At which biaxial strain in the (110) plane does the volume per atom of Ba3Sr5Ti8O24 (P4/mmm) come to 12.940 Å³, within 0.040 Å³? This is determined below with PET-OMat-S+D3(BJ) in UPET. The settings considered here are restricted to -1.5, 0, +1.5 and +3 %.

A first calculation at 0 % gives 12.327 Å³. It is known that stretching a crystal usually gives it more volume. With the current value too low, the calculation was therefore repeated at +1.5 %, which yielded 12.627 Å³. A linear estimate from the last two runs places the target near +3.1 %. The closest setting available is +3 %, and it yields 12.926 Å³. With this value, the target of 12.940 Å³ is met within the tolerance, so the search was ended after three runs.

The following table gathers every run reported here, in order of execution.

```
strain (%),volume per atom (Å³)
0,12.327
1.5,12.627
3,12.926
```